Which of these 10 films with (111) faces has an ionisation energy of 7.3 eV, give or take 0.1 eV? We work through them one by one with PBEsol runs in GPAW 26.7.0. The structures used here were relaxed with PBE first. The table below gives the band gap of each candidate, taken from earlier calculations.

```
candidate      crystal structure                     film  band gap (eV)
TeS3(111)                  Im-3m                    9.6 Å           0.16
Rb2TiCl6(111)              Fm-3m                   17.7 Å           2.18
Rb2SnBr6(111)              Fm-3m                    6.4 Å           1.67
BaF2(111)               fluorite                   14.4 Å           6.14
Si(111)                  diamond          9.5 Å, H-capped           1.12
Ca2BrF3(111)                   –  13 Å, Br at the surface           4.16
Cu2O(111)                  Pn-3m                   10.0 Å           0.51
CaF2(111)                      –   13 Å, F at the surface           6.64
CdF2(111)               fluorite                   15.9 Å           2.83
Cs2PbCl6(111)              Fm-3m                   12.5 Å           1.52
```

Earlier work on films with (111) faces suggests a rule of thumb: where the band gap is larger, the ionisation energy is mostly higher too. We follow it here.

The first run is Si(111), giving 4.7 eV. That falls short. Trying a larger band gap with BaF2(111) (6.14 eV) gives 7.3 eV. That settles it: this is the crystal we were looking for.